This study searches for the biaxial strain in the (001) plane that brings the in-plane stress of Li3Sb (Fm-3m) to -0.71 GPa, to within 0.07 GPa, using MS2 calculations in GPAW. Only the settings -1.6, -0.8, +0.8 and +1.6 % were available for the runs.

Starting from +1.6 %, the first result is 0.68 GPa. At this point the result is too high. It is known that more stretching needs more tensile stress. This points the search toward -0.8 %, where the value is -0.36 GPa. A linear estimate from the last two results places the target near -1.61 %, so the next run is at -1.6 %, the closest available setting. It yields -0.74 GPa. The result lies within the tolerance, and the search is complete after three runs.

Each run mentioned above appears in the table that follows, in the order in which it was performed.

```
strain (%)  in-plane stress (GPa)
1.6                          0.68
-0.8                        -0.36
-1.6                        -0.74
```